The aim is to locate the biaxial strain in the (001) plane for which the strain normal to the plane of TiO2 (P4_2/mnm) comes to -0.6 % within 0.1 %, using r2SCAN in the unnamed plane-wave code. Only -1, -0.5, +0.5 and +1 % are available as settings for the runs.

At -1 %, the first result is 0.7 %. Because a crystal that is stretched in a plane usually gets thinner across it, a result that is too high points toward +0.5 %. Running that setting gives -0.3 %. Drawing a straight line through the two most recent points puts the target near +0.95 %, so the next run is at +1 %, the closest setting available, and it yields -0.6 %. That is within the tolerance of the target, so the search stops here.

Putting the runs together in the order they were made gives the following table.

\begin{tabular}{lr}
\hline
strain (\%) & normal strain (\%) \\
\hline
-1 & 0.7 \\
0.5 & -0.3 \\
1 & -0.6 \\
\hline
\end{tabular}